Finding the strain along [001] under uniaxial stress that gives Al3SbAs2 (I-4m2) the right minimum direct gap

At what strain along [001] under uniaxial stress does Al3SbAs2 (I-4m2) arrive at a minimum direct gap of 1.138 eV, give or take 0.004 eV? The search below answers this with PBE calculations in GPAW. Runs are available at -1.5, -0.75, 0, +0.75 and +1.5 % and at no other settings.

A first calculation at 0 % yields 1.100 eV.

That is too low, but a single run does not reveal which way to go, so a second run follows at +0.75 %. It gives 1.076 eV.

On a linear estimate, the target lies at about -1.19 %. The nearest setting that can be used is -1.5 %, and it gives 1.138 eV.

That is within the tolerance, so the search ends there, after three runs.